The search is for a crystal among 15 crystals that contain tantalum whose elastic constant C33 is 453 GPa, within 10 GPa. Candidates are calculated one at a time with PET-OMat-S in UPET 0.3.1. The table below lists the formation energy of each candidate, taken from calculations made earlier.

| candidate | formation energy (eV/atom) |
|---|---|
| Zr2TaWN2 (P4mm) | -0.4851 |
| Ta6AlSiC4 (P-6m2) | -0.5916 |
| TaAlSiC (R3m) | -0.1717 |
| TiTaNb2C2 (P3m1) | -0.5713 |
| Ta2W4Mo (R-3m) | -0.1176 |
| TiTaN2 (P-6m2) | -1.4415 |
| TiTa6 (R-3) | 0.0193 |
| TiTa2AlCo8 (P3m1) | -0.2722 |
| TaVMoP3 (P3m1) | -0.7845 |
| TaPt2Mo5 (P-4m2) | -0.1872 |
| TaSi2Ge2C (P3m1) | 0.3025 |
| Ta2Nb2WSi5 (R-3m) | 0.0063 |
| TaNbCrN3 (P3m1) | -0.7743 |
| TaNbS8 (P422) | -0.5501 |
| Ta3NbAl8 (P3m1) | -0.2186 |

Since earlier results for crystals that contain tantalum mostly pair a higher formation energy with a lower elastic constant C33, the candidates are chosen accordingly.

1. The search starts with TaAlSiC, which gives 290 GPa.
2. The value falls short of the target, so the search moves to a lower formation energy, taking TaNbCrN3 (-0.7743 eV/atom). Its result is 315 GPa.
3. Since the value is too low, TiTaN2 is chosen next for its lower formation energy of -1.4415 eV/atom. It yields 570 GPa.
4. The value exceeds the target, so the search moves to a higher formation energy, taking TaVMoP3 (-0.7845 eV/atom). Its result is 407 GPa.

Across four runs, the search narrowed the formation energy of the wanted crystal to the interval from -1.4415 eV/atom to -0.7845 eV/atom, as the results and the guiding rule require. The candidate list holds no untried crystal in that interval, and the search ends without a result. The closest value obtained was that of TaVMoP3, 407 GPa.